The question is which of 12 crystals of space group I-4 reaches a band gap of 1.5 eV, with a tolerance of 0.2 eV. r2SCAN calculations in VASP 6.6.1 test one candidate at a time. The structures used here had earlier been relaxed with PBEsol.

Known for all candidates is the mean atomic mass, listed here:

| candidate | mean atomic mass (u) |
|---|---|
| ZnIn2Se4 | 87.27 |
| GaCu2BSe4 | 65.44 |
| LiGeBO4 | 22.05 |
| LiSiBO4 | 15.69 |
| LiSnBO4 | 28.64 |
| ZrHfTi2O8 | 41.12 |
| LiZnPTe4 | 87.67 |
| ZrZnCuAgSe4 | 80.49 |
| LiPbBO4 | 41.28 |
| SiGe5N8 | 35.95 |
| ZrSnSe4 | 87.64 |
| ZrHfSi2O8 | 37.82 |

Earlier results for crystals of space group I-4 link mean atomic mass and band gap: where the mean atomic mass is higher, the band gap is mostly smaller. This rule guides the search.

Calculated first, LiZnPTe4 gives a band gap of 0.6 eV. The result is too low. Next is GaCu2BSe4, whose mean atomic mass is lower at 65.44 u, and it gives 1.4 eV. GaCu2BSe4 meets the target with 1.4 eV, after two runs.